This search goes through 10 crystals of the WC type looking for a density of 10.99 g/cm³, within 0.30 g/cm³. We run optB88-vdW in CP2K 2026.2 on one candidate at a time.

The mean atomic mass is already known for every candidate and is listed below.

```
candidate	mean atomic mass (u)
NbS	62.48
MoP	63.46
TiTe	87.73
TaP	105.96
TaAs	127.94
WC	97.93
NbAs	83.91
RuMo	98.51
TaN	97.48
NbC	52.46
```

We lean on earlier results for crystals of the WC type, in which a higher mean atomic mass mostly goes together with a higher density.

Starting with MoP, we get a density of 7.15 g/cm³. Too low. Going to a higher mean atomic mass, we tried TiTe (87.73 u) and got 6.63 g/cm³. The result for TiTe moved away from the target, against the rule of thumb, so the mean atomic mass is not all that matters. We carry on with the search. Since we fell short, the next candidate is TaAs, whose mean atomic mass is higher at 127.94 u. It comes out at 11.94 g/cm³. The result is above the target, so the next pick has a lower mean atomic mass. That is TaP, with 105.96 u, and it gives 10.97 g/cm³. With that, we have found the crystal we wanted, and no further candidates need checking.